The goal is a lattice parameter a of 3.975 Å for AlCuAg2 (P4/mmm), within 0.005 Å. We change the pressure and calculate the lattice parameter a with PBEsol, using SIESTA. You can run the calculation at 0, 4, 8 and 16 GPa, but at no other setting.

The search starts at 4 GPa, with a result of 3.950 Å. The value so far is too low. Since pressure usually shortens the lattice parameters, we move to 0 GPa. It gives 3.972 Å. We are close enough to 3.975 Å now, so we stop. In total we made two runs.